Which of the elemental crystals has the wanted shear modulus

Which of 10 elemental crystals has a shear modulus of 53.1 GPa, within 6.0 GPa? I calculated the shear modulus for one candidate at a time, using PBE in VASP 6.6.1. Previous calculations provide the volume per atom for all candidates, as follows:

```
candidate	structure	volume per atom (Å³)
Si	C2/m	21.227
Li	hcp	20.180
Cs	bcc	116.159
Fe	hcp	10.173
Si	R-3	18.209
Sc	fcc	24.659
Si	Cmcm	21.982
Ag	P6_3/mmc	17.840
Ir	hcp	14.581
Au	Cmcm	18.016
```

Among elemental crystals, a larger volume per atom has mostly gone with a lower shear modulus in earlier results. That guided the choice here. Sc comes first. The calculation gives 22.6 GPa. The value is too low, so a smaller volume per atom is needed. Fe, at 10.173 Å³, gives 182.4 GPa. The linear estimate from the last two results is a volume per atom of about 21.894 Å³. The closest remaining candidate is Si (Cmcm), at 21.982 Å³, giving 47.6 GPa. So this crystal is the one that was wanted, and no further candidates need to be checked.